Search among crystals of space group P-3m1 for a wanted elastic constant C44

We searched 14 crystals of space group P-3m1 for one with an elastic constant C44 of 62.60 GPa, within 5.00 GPa, calculating the elastic constant C44 of each candidate in turn with MACE-MPA-0 in MACE.

For each candidate, the mean nearest-neighbour distance was available from previous calculations. These values are listed here.

```
candidate    mean nearest-neighbour distance (Å)
MgZn2Se3                                    2.69
NiPdBi2                                     2.75
Zr4Nb2CN5                                   2.26
Ti2NbO6                                     2.09
Mn6Fe3Si2Ge                                 2.43
SrAl2SnO6                                   1.94
ZrTaN2                                      2.24
MgZn2P2                                     2.51
In2Au2Sn                                    2.86
CoNiS2                                      2.34
HfNb2CN2                                    2.21
ZrWN2                                       2.22
Y3C2I                                       2.63
CsAu3Se2                                    2.72
```

We used a trend seen in earlier results for crystals of space group P-3m1: a larger mean nearest-neighbour distance mostly went with a lower elastic constant C44.

The first candidate was MgZn2P2, whose elastic constant C44 came out at 22.95 GPa. Since the value was too low, the next candidate had a smaller mean nearest-neighbour distance. This was Zr4Nb2CN5, with a mean nearest-neighbour distance of 2.26 Å, and it gave 133.53 GPa. A straight line through the last two results put the target at a mean nearest-neighbour distance of about 2.42 Å. Of the candidates left, Mn6Fe3Si2Ge came nearest, at 2.43 Å, and it gave 62.18 GPa. This was the crystal in question, found after three runs.